We want the biaxial strain in the (001) plane at which ZrTi3Si8 (C222) has a mean nearest-neighbour distance of 2.576 Å, within 0.001 Å. The calculations for this are done with PBE in VASP. The available settings are 0, +0.5, +1 and +1.5 %, and runs can only be done at these values.

The first run, at 0 %, gives 2.560 Å.

Our result is too low, so we need to move the setting. We know that stretching a crystal usually moves its atoms apart. That points us to +0.5 %, which gives 2.568 Å.

The linear estimate from the last two runs is about +1.00 %. The closest setting we can use is +1 %, which gives 2.576 Å.

That is close enough to the target of 2.576 Å, so the search stops here after three runs.

To sum up, this table shows each run we made, in the same order as in the text.

<table>
<tr><th>strain (%)</th><th>mean nearest-neighbour distance (Å)</th></tr>
<tr><td>0</td><td>2.560</td></tr>
<tr><td>0.5</td><td>2.568</td></tr>
<tr><td>1</td><td>2.576</td></tr>
</table>